Finding a crystal with a chosen elastic constant C12 among crystals of two elements

The question is which of 11 crystals of two elements has an elastic constant C12 of 53 GPa, to within 5 GPa. To answer it, we calculate the elastic constant C12 candidate by candidate, using HSE06 in the unnamed code. Each candidate's mean nearest-neighbour distance is known from earlier calculations, as shown in this table:

```json
[
  {"candidate": "LaS (rock salt)", "mean nearest-neighbour distance (Å)": 2.93},
  {"candidate": "MgS (zinc blende)", "mean nearest-neighbour distance (Å)": 2.45},
  {"candidate": "CdS (zinc blende)", "mean nearest-neighbour distance (Å)": 2.55},
  {"candidate": "NbMo (CsCl type)", "mean nearest-neighbour distance (Å)": 2.77},
  {"candidate": "CeO2 (fluorite)", "mean nearest-neighbour distance (Å)": 2.34},
  {"candidate": "CoSi2 (fluorite)", "mean nearest-neighbour distance (Å)": 2.29},
  {"candidate": "Al2Co (antifluorite)", "mean nearest-neighbour distance (Å)": 2.42},
  {"candidate": "CeS (rock salt)", "mean nearest-neighbour distance (Å)": 2.79},
  {"candidate": "SnO2 (fluorite)", "mean nearest-neighbour distance (Å)": 2.19},
  {"candidate": "ZnS (rock salt)", "mean nearest-neighbour distance (Å)": 2.54},
  {"candidate": "HgS (rock salt)", "mean nearest-neighbour distance (Å)": 2.75}
]
```

Here is a helpful pattern from earlier results: among crystals of two elements, the elastic constant C12 mostly falls as the mean nearest-neighbour distance rises. So we let the mean nearest-neighbour distance guide our choice.

We begin with SnO2, and the result is 70 GPa. Too high. So we look for a larger mean nearest-neighbour distance and choose CoSi2, at 2.29 Å. Its result is 170 GPa. Here the rule of thumb fails, since CoSi2 gives a value further from the target. The mean nearest-neighbour distance is not all that matters, so we keep searching. To bring the value down, we go to a crystal with a larger mean nearest-neighbour distance: LaS, at 2.93 Å. This gives 26 GPa. A straight line through the last two results puts the target at a mean nearest-neighbour distance of about 2.81 Å. Of the crystals left, CeS comes nearest, with 2.79 Å, and it gives 15 GPa. CeS moved us away from the target, which the rule of thumb did not predict. This shows that the mean nearest-neighbour distance is only part of the story. We continue the search. We are below the target, which points to a smaller mean nearest-neighbour distance. The next candidate is CdS, with a mean nearest-neighbour distance of 2.55 Å, and it gives 52 GPa. This crystal meets the target of 53 GPa, so no more candidates need to be checked. In total the search took five runs.